# Determination of the strain along [0001] under uniaxial stress required for a target minimum direct gap in Si5SnC6 (R3)

The minimum direct gap of Si5SnC6 (R3) was calculated with SIESTA 5.4.2 at the LDA level for several values of the strain along [0001] under uniaxial stress, until a value of 2.608 eV was reached within 0.020 eV. The crystal structures had been relaxed beforehand with r2SCAN. The available settings are restricted to -3, -2, -1 and 0 %.

The search was started at 0 %, where 2.563 eV was found. The first run was performed at an end of the range of settings and fell short of the target. The remaining candidates therefore lay on one side only, and the calculation was repeated with -2 %, giving 2.735 eV. As the results at -2 % and 0 % enclose the target, the next calculation was carried out at -1 %, which gave 2.645 eV. No setting was found that meets the tolerance. The results for -1 % and 0 %, two neighbouring settings, lie on either side of 2.608 eV. With 2.645 eV, -1 % comes closest. Interpolating linearly between the two results gives an estimate of about -0.5 %.